### Finding the biaxial strain in the (110) plane that gives GaCuSe2 (I-42d) the wanted minimum direct gap

Let's find, for GaCuSe2 (I-42d), the biaxial strain in the (110) plane at which the minimum direct gap is 0.395 eV, allowing 0.008 eV either way. The calculations are done with SCAN in VASP. Just so it's clear where the structures come from, they had been relaxed with HSE06 beforehand, not with the method used for these values. The runs available to us cover -1.6, -0.8, 0, +0.8 and +1.6 %, and nothing in between.

First we try 0 %, which gives 0.438 eV. The result is too high. To find out which way to go, we need a second point, taken at +1.6 %, and it comes out at 0.355 eV. Put a straight line through the last two results and it crosses the target around +0.83 %. The closest setting on offer is +0.8 %, which gives 0.393 eV. Here the result is inside the tolerance, and the search is done after three runs.